Our target is a density of 10.5 g/cm³, with a tolerance of 0.3 g/cm³. The candidates are 14 crystals with the fluorite structure. We compute their densities one by one with r2SCAN in VASP.

We already have the mean atomic mass for each crystal. It is shown in the table.

```
candidate,mean atomic mass (u)
CaF2,26.0
NiSi2,38.3
SiO2,20.0
ZrO2,41.1
TiO2,26.6
HfO2,70.2
PbS2,90.4
PtSn2,144.2
ZrS2,51.8
CoSi2,38.4
ZnBr2,75.1
AlAs2,58.9
PbTe2,154.1
SiSn2,88.5
```

Earlier results give us a guide for crystals with the fluorite structure. The mean atomic mass and the density mostly rise together in them. So a higher mean atomic mass points to a higher density.

Step 1: calculate ZrO2. The result is 6.2 g/cm³. Too low. Next comes PtSn2, with a higher mean atomic mass of 144.2 u. It yields 10.6 g/cm³. The value matches the target within the tolerance. This crystal is the one sought, found after two runs.